Calculations with r2SCAN in the unnamed plane-wave code were used to determine the pressure at which the volume per atom of Al (fcc) reaches 14.639 Å³, within 0.100 Å³. No settings other than 0, 5, 10, 15 and 20 GPa were considered in the calculations.

The search is started at 15 GPa, where 14.074 Å³ is obtained. The next run used 10 GPa, which gave 14.574 Å³. This setting was chosen on the side indicated by physics, since pressure lowers the volume per atom and the preceding value was too low. The target 14.639 Å³ is thereby reached within the tolerance, and no further runs were made.